Finding a target minimum direct gap among crystals that contain tin

This section records a search among 9 crystals that contain tin for one with a minimum direct gap of 0.771 eV, within 0.100 eV. Each candidate was calculated in turn with PBE in CP2K. The following table shows, for every candidate, the mean nearest-neighbour distance known from earlier calculations.

```
candidate           mean nearest-neighbour distance (Å)
CaSnO2 (R3m)                                      2.222
Sr3TiSnO7 (I4mm)                                  2.152
SnSiO4 (C222_1)                                   1.696
GeSnSb4S8 (Cm)                                    2.536
Ge2SnO6 (C222)                                    1.779
Tl2SnPbI6 (P4/mmm)                                3.386
MoSnO5 (Pm)                                       1.901
Si4Ge3Sn (R3m)                                    2.431
BaSrHfSnO6 (I-4)                                  2.212
```

I relied on a trend seen in earlier results for crystals that contain tin: where the mean nearest-neighbour distance is larger, the minimum direct gap mostly falls.

My first calculation was for BaSrHfSnO6. The result is 3.659 eV.

The result lies above the target, so the next candidate was Tl2SnPbI6, with a larger mean nearest-neighbour distance of 3.386 Å. Its result is 0.771 eV.

So this is the crystal that the search was meant to find, reached after two runs.